Crystals of space group Pm-3m screened for a target volume per atom

A crystal with a volume per atom of 29.4 Å³ (tolerance 0.8 Å³) is sought among 14 crystals of space group Pm-3m. Each candidate is calculated in turn, using PET-OMat-S in UPET 0.3.1.

For every candidate the mean atomic mass is known beforehand. It is given below.

```
candidate  mean atomic mass (u)
SrCd3O4                      61
YPd3B                        84
CoNi3H4                      30
MgPb3Se4                    120
Zr3NbC4                      52
SbO                          69
Si3Bi5                      141
Mg3H3N                       13
Pb4Se3S                     137
Sr3AsBr3                     82
MgNi3C                       42
Mg3MnO4                      24
CdPb3Se4                    131
Ti4C3N                       30
```

Earlier results for crystals of space group Pm-3m show that those with a higher mean atomic mass mostly have a larger volume per atom. This trend, which holds for crystals of space group Pm-3m, was used to guide the choice.

Starting with CoNi3H4, a volume per atom of 6.4 Å³ is obtained.

This is too low, so a crystal with a higher mean atomic mass is taken next: Pb4Se3S, with 137 u. It gives 29.3 Å³.

With this result the search ends, since this crystal is the one being looked for.